At which biaxial strain in the (110) plane does the density of NiReBi (half-Heusler) come to 13.670 g/cm³, within 0.020 g/cm³? Calculations with PBEsol, performed in VASP 6.6.1, are used to answer this. Only the following settings can be evaluated: -1.2, 0, +1.2 and +2.4 %.

A first calculation at 0 % yields 13.749 g/cm³. With the result too high, the next setting is chosen on the side indicated by physics: stretching a crystal usually lowers its density. The run at +1.2 % returns 13.672 g/cm³. This satisfies the tolerance, and the search is concluded.